Search for a chosen elastic constant C12 among crystals that contain indium

The search looks among 8 crystals that contain indium for one with an elastic constant C12 of 40.57 GPa, within 2.00 GPa. Each candidate is calculated in turn with RPBE in SIESTA.

For each candidate, the formation energy was calculated earlier. These values appear below.

```
candidate	structure	formation energy (eV/atom)
ScInO3	R32	-2.403
Sc3InN4	P4/mmm	-1.360
SrLa2In	Heusler	-0.151
AlGaInP3	P3m1	-0.407
Sr2LaIn	Heusler	-0.047
GaInCu2O4	P-3m1	-1.113
Li3GaIn	R3m	-0.293
Sr3In	Fm-3m	-0.247
```

Earlier results for crystals that contain indium suggest a rule. A higher formation energy mostly comes with a lower elastic constant C12. Candidates were chosen with this in mind.

Sr2LaIn is calculated first. Its elastic constant C12 comes out as 23.65 GPa. The result is too low. The next crystal, AlGaInP3, has a lower formation energy of -0.407 eV/atom. It yields 39.22 GPa. This crystal is the one sought. The search needed two runs in total.